The aim is to identify, among 10 antimony-doped crystals, one whose change in volume per atom equals 2.644 % within 0.100 %. Each candidate is calculated separately in VASP 6.6.1 using r2SCAN.

For each candidate, the distance to the site's neighbours is available from earlier work and appears in the table below.

```
candidate,crystal structure,defect,mean distance to neighbours (Å)
IrRuO4,Cmmm,"Sb-doped, cell of 24 atoms",1.992
Sr2ZnBiP,P2_1/m,"Sb-doped, cell of 30 atoms",2.663
SiO2,P6_322,"Sb-doped, cell of 36 atoms",1.972
Pb2TeSe,Pm,"Sb-doped, cell of 24 atoms",3.053
Si3Ge2Sn2C3,P3m1,"Sb-doped, cell of 30 atoms",2.204
LaRu2Si2,I4/mmm,"Sb-doped, cell of 25 atoms",2.567
YRu2Si2,I4/mmm,"Sb-doped, cell of 25 atoms",2.560
Si3Ge2C,P3m1,"Sb-doped, cell of 24 atoms",2.507
Ga2AsP,P-4m2,"Sb-doped, cell of 32 atoms",2.574
Si7Ge3,Cm,"Sb-doped, cell of 30 atoms",2.587
```

Previous results for antimony-doped crystals suggest that the change in volume per atom is mostly smaller when the distance to the site's neighbours is larger, and the candidates are chosen accordingly.

The search begins with Sb-doped YRu2Si2, for which the calculated change in volume per atom is 2.530 %.

Too low. The search turns to Sb-doped Si3Ge2C, whose distance to the site's neighbours of 2.507 Å is smaller, and finds 2.689 %.

This crystal therefore meets the target of 2.644 % within the tolerance and is the one sought.